A crystal with a surface energy of 1.475 J/m² within 0.060 J/m² is sought among 12 films with (001) faces that contain aluminium. The calculations, performed one candidate at a time, employ PET-OMat-S in UPET.

For each candidate, the mean nearest-neighbour distance has been determined in earlier calculations. These values are collected below.

| candidate | crystal structure | film | mean nearest-neighbour distance (Å) |
|---|---|---|---|
| Al2Cu(001) | P2/m | 13.2 Å | 2.6305 |
| Al4Co(001) | I4/m | 5.7 Å | 2.5362 |
| MgAl2Cu(001) | Cmcm | 14.1 Å | 2.5396 |
| Al2CoNi(001) | P2_1 | 9.1 Å | 2.3827 |
| AlCo(001) | P2_13 | 4.6 Å | 2.2956 |
| AlCo2Cu2(001) | I4/mmm | 14.6 Å | 2.4561 |
| Sc2AlN3(001) | Immm | 18.3 Å | 2.1058 |
| Al9Pt2(001) | P2_1/c | 13.2 Å | 2.5400 |
| LiAlO2(001) | P4_12_12 | 4.7 Å | 1.7403 |
| MnAlGe(001) | P4/nmm | 11.7 Å | 2.5822 |
| AlAg(001) | I4_1/amd | 6.3 Å | 2.8752 |
| Al2CuAg2(001) | C2/m | 9.3 Å | 2.6711 |

As earlier results for films with (001) faces that contain aluminium show, candidates whose mean nearest-neighbour distance is larger usually have a surface energy that is lower. The search is steered by this trend.

Calculation of the surface energy of Sc2AlN3(001), the first candidate, gives 2.497 J/m². The value lies above the target. The next candidate, Al2CuAg2(001), has a larger mean nearest-neighbour distance of 2.6711 Å and gives 0.959 J/m². A linear estimate places the target at a mean nearest-neighbour distance of about 2.4814 Å. Among the candidates still available, AlCo2Cu2(001) (2.4561 Å) lies nearest and returns 1.611 J/m². Drawing a straight line through the last two points, the target corresponds to a mean nearest-neighbour distance near 2.5009 Å. Of those left, Al4Co(001) is closest at 2.5362 Å, and its result is 1.093 J/m². We report a negative outcome for this search. The available results, together with the rule used to guide it, place the mean nearest-neighbour distance of the wanted crystal between 2.4561 Å and 2.5362 Å. No candidate that remains untested falls in this window. Among the crystals evaluated, AlCo2Cu2(001) came closest, with 1.611 J/m².